# Pressure required for a target lattice parameter a in ZrHfO4 (P-4m2)

This search finds the pressure for which ZrHfO4 (P-4m2) reaches a lattice parameter a of 3.5793 Å, with a tolerance of 0.0020 Å. Runs use vdW-DF3-opt2 in Quantum ESPRESSO. Calculations can be set up at 0, 2.5, 5 and 10 GPa and at no other settings.

The search begins at 0 GPa, with a result of 3.5899 Å. The current value is too high, and pressure usually shortens the lattice parameters. The search therefore moves to 5 GPa. The result there is 3.5665 Å. A straight line through the last two runs reaches the target near 2.3 GPa. The nearest available setting, 2.5 GPa, gives 3.5780 Å. This is close enough to 3.5793 Å. The search is complete.